### A target minimum direct gap among crystals that contain boron

We look among 10 crystals that contain boron for one whose minimum direct gap is 4.1 eV, to within 0.1 eV. Each candidate is calculated separately with HSE06@PBE in GPAW. The geometries come from an earlier relaxation with PBEsol, not from the method used for the values.

For each candidate we already have the mean atomic mass:

| candidate | structure | mean atomic mass (u) |
|---|---|---|
| YGa4BN6 | P3m1 | 38.55 |
| Ga2InBN4 | Cm | 40.14 |
| Al2GaBN4 | P3m1 | 23.82 |
| Al2Ga3BN6 | Cm | 29.83 |
| GaIn2BAs4 | I-4 | 76.23 |
| Al2GaBN4 | I-42m | 23.82 |
| LiGeBS4 | I-4 | 31.23 |
| GaInBN3 | Cm | 39.56 |
| Al2B2PN3 | P3m1 | 18.57 |
| B6Bi | R-3m | 39.12 |

Earlier results for crystals that contain boron show that those with a higher mean atomic mass mostly have a smaller minimum direct gap. That guides the choice here.

The first run, for YGa4BN6, gives 2.9 eV.

The result is below the target, so we move to a lower mean atomic mass. Al2GaBN4 (P3m1) has 23.82 u and gives 4.9 eV.

A linear estimate puts the required mean atomic mass at about 29.71 u. Among the remaining crystals Al2Ga3BN6, at 29.83 u, is nearest. Its result is 4.4 eV.

The last two results, on a straight line, point to a mean atomic mass of about 33.44 u. LiGeBS4 is closest with 31.23 u and gives 4.1 eV.

This crystal meets the condition, and the search ends here.